For C (diamond), the strain along [001] under uniaxial stress required to bring the minimum direct gap to 5.246 eV, within 0.030 eV, was established by a series of PBE calculations with CP2K. The available settings are restricted to 0, +1.5, +3 and +4.5 %.

A value of 5.585 eV resulted from the initial run at 0 %.

The first run sat at the edge of the available settings and exceeded the target. The search therefore moved inward to +3 %, where the result was 5.233 eV. Agreement within the tolerance was thereby reached after two runs, and the search was ended.